## Screening films that contain magnesium by ionisation energy

The task is to pick from 10 films that contain magnesium the one whose ionisation energy is 3.27 eV, to within 0.09 eV. Each candidate in turn is calculated with r2SCAN, using VASP. PBE was used for the relaxation that preceded these calculations.

From earlier calculations, the candidates have these band gaps:

```
candidate,crystal structure,film,band gap (eV)
CaMg2Bi2(11-20),P-3m1,9.6 Å,1.031
BaMgC2O6(11-20),R-3m,10.2 Å,4.419
Mg2Pb(111),antifluorite,15.9 Å,0.295
MgH2(001),rutile,15.0 Å,3.985
MgPbO2(100),P4/nmm,9.6 Å,1.798
MgCd2Te3(11-20),P3m1,9.3 Å,2.149
MgSiO3(0001),R-3,9.2 Å,4.727
MgBe3O4(010),Cm,7.1 Å,4.605
MgHfN2(110),I-42d,8.6 Å,1.637
CsMgICl2(11-20),–,"7 Å, I at the surface",4.199
```

Among films that contain magnesium, those with a larger band gap mostly have a higher ionisation energy, according to earlier results. The search follows this.

1. We start with CsMgICl2(11-20), which gives 6.25 eV.
2. Since the value is too high, the next candidate has a smaller band gap. That is Mg2Pb(111), with 0.295 eV. Its result is 3.33 eV.

So this crystal is the one. The search took two runs.